Setting the volume per atom of ZrSi2GeO8 (I-4) by varying the biaxial strain in the (001) plane

Which biaxial strain in the (001) plane gives ZrSi2GeO8 (I-4) a volume per atom of 9.26 Å³, within 0.01 Å³? We address this with SevenNet-0+D3(BJ) calculations in SevenNet 0.13.0. Calculations are available only at -0.75, 0, +0.75 and +1.5 %.

The first run, at 0 %, gives 9.32 Å³. The current result is too high. It is known that stretching a crystal usually gives it more volume. This points to -0.75 %, which yields 9.26 Å³. With this result inside the tolerance, the search stops.